We look for the biaxial strain in the (110) plane that brings the minimum direct gap of GeO2 (rutile) to 1.74 eV within 0.03 eV, using SCAN in VASP. All structures were relaxed with PBE before these calculations. Only 0, +0.75, +1.5 and +2.25 % are available as settings for the runs.

We start at +1.5 % and obtain 1.34 eV.

Since the value is too low and the direction unknown, we add a run at +2.25 %. It returns 1.16 eV.

The last two runs, joined by a straight line, reach the target near -0.17 %. The run at 0 %, the nearest setting, returns 1.72 eV.

The result meets the target 1.74 eV within the tolerance, and we stop here after three runs.